# Tuning the uniaxial stress of Al (fcc) by adjusting the strain along [111] under uniaxial stress

This search looks for the strain along [111] under uniaxial stress that brings the uniaxial stress of Al (fcc) to -2.200 GPa, with a tolerance of 0.200 GPa, using PBEsol calculations run in VASP 6.6.1. The available settings for this search are -2, -1, +1 and +2 %, so the answer has to be taken from these alone.

We begin at +2 %, which yields 2.185 GPa. Because more stretching needs more tensile stress, a result that is too high tells us which side of the range to try next. We therefore choose +1 % and obtain 0.730 GPa.

Drawing a straight line through the two most recent points gives roughly -1.0 % for the target. The closest setting we can use is -1 %, and it yields -1.083 GPa. A straight line through the last two runs reaches the target at about -2.2 %. The nearest available setting is -2 %, which gives -2.317 GPa. Since this matches the target of -2.200 GPa within the tolerance, no further runs are needed.